Looking through crystals of three elements to match a required effective hole mass

Among 10 crystals of three elements, the aim was to find one with an effective hole mass of 0.357 mₑ, within 0.040 mₑ. Each candidate was calculated separately with MS2 in GPAW 26.7.0. The table below lists the minimum direct gap of each candidate, taken from earlier calculations.

\begin{tabular}{lrr}
\hline
candidate & structure & minimum direct gap (eV) \\
\hline
LiMgAs & half-Heusler & 2.362 \\
NbCu3Se4 & P-43m & 1.918 \\
LuBO3 & R-3c & 5.763 \\
TlPbI3 & cubic perovskite & 1.222 \\
TiPdGe & half-Heusler & 1.592 \\
Al2SbAs & P3m1 & 0.908 \\
LiInTe2 & P-4m2 & 1.271 \\
Li3BrCl2 & P-6m2 & 5.454 \\
PbZrO3 & cubic perovskite & 2.404 \\
TiSiO4 & Cmmm & 1.502 \\
\hline
\end{tabular}

Earlier results showed a trend for crystals of three elements: those with a larger minimum direct gap mostly had a larger effective hole mass. This guided which candidate was tried.

For the first candidate, TiSiO4, the effective hole mass was 1.752 mₑ. The value was too high. The next candidate therefore had a smaller minimum direct gap: Al2SbAs, with 0.908 eV, which gave 0.281 mₑ. A straight line through the last two results put the target at a minimum direct gap of about 0.939 eV. Of the remaining candidates, TlPbI3 came closest, with 1.222 eV, and it gave 0.108 mₑ. Against the rule of thumb, TlPbI3 took the result further from the target. The minimum direct gap was clearly not the only thing that counted, and the search went on. To bring the value up, a candidate with a larger minimum direct gap was needed. The choice was LiInTe2, at 1.271 eV, and its result was 0.361 mₑ. This identified the crystal that had been sought, so no more candidates were checked.